Which of these 11 crystals of four elements has an effective hole mass of 0.91 mₑ, within 0.04 mₑ? I calculated the effective hole mass one candidate at a time with r2SCAN in the unnamed code.

For each candidate, the band gap from earlier calculations is as follows.

| candidate | band gap (eV) |
|---|---|
| BaYSe2F (P4/mmm) | 1.98 |
| Ba2TaGaO6 (P4/mmm) | 1.61 |
| SrSc2ZrO6 (R32) | 3.69 |
| YSc3InN5 (R3m) | 0.88 |
| AlAg2BS4 (I-4) | 2.56 |
| ZrTiPb2O6 (R3m) | 3.00 |
| ZnPb2Se2S (I-4m2) | 0.82 |
| Ba4CaZr5O15 (Cmmm) | 3.73 |
| HfSiGe2O8 (C2/m) | 3.17 |
| AlGaIn4P6 (P3m1) | 1.08 |
| Mg2Cd2HgSe5 (C2) | 1.48 |

Guide for the choice: in earlier results for crystals of four elements, those with a larger band gap mostly also have a larger effective hole mass.

Starting with Ba4CaZr5O15, the calculated effective hole mass is 1.47 mₑ.

The result is above the target, so the next candidate should have a smaller band gap. AlAg2BS4 has 2.56 eV and comes out at 0.91 mₑ.

This result fits, so this crystal is the answer and the search ends.